**Finding a crystal with a target longitudinal speed of sound among crystals of space group Pmmm**

Here the search is over 9 crystals of space group Pmmm for a longitudinal speed of sound of 5.33 km/s, allowing 0.04 km/s. The calculations are done one at a time with PET-OMat-S in UPET.

Here is the volume per atom for each candidate, taken from earlier calculations:

```
candidate      volume per atom (Å³)
Ti2ZnSn                       17.48
HfTaSi2                       16.67
CoCuPdPt                      13.62
AlNi2Cu2IrMo2                 13.24
ScCrH2                        10.09
Mn3Fe3Ge2                     11.57
AlIrWMo                       15.08
Fe2CoAg                       13.27
CuAgPdSn                      16.69
```

To choose the next candidate, it helps that for crystals of space group Pmmm a larger volume per atom has mostly gone with a lower longitudinal speed of sound in earlier results.

First up is AlIrWMo, and its longitudinal speed of sound is 5.20 km/s.

Too low, so the next choice is CoCuPdPt, whose volume per atom is smaller at 13.62 Å³. The result is 4.34 km/s.

With CoCuPdPt the value went the wrong way, contrary to the expected trend. The volume per atom clearly does not determine everything. Since the result is too low, I moved to a crystal with a smaller volume per atom, namely Mn3Fe3Ge2 (11.57 Å³), which gives 6.04 km/s.

A straight line through the last two results puts the target at a volume per atom of about 12.43 Å³. Of the remaining candidates, AlNi2Cu2IrMo2 is closest, at 13.24 Å³, and it gives 5.31 km/s.

So this is the one, and the search ends after four runs.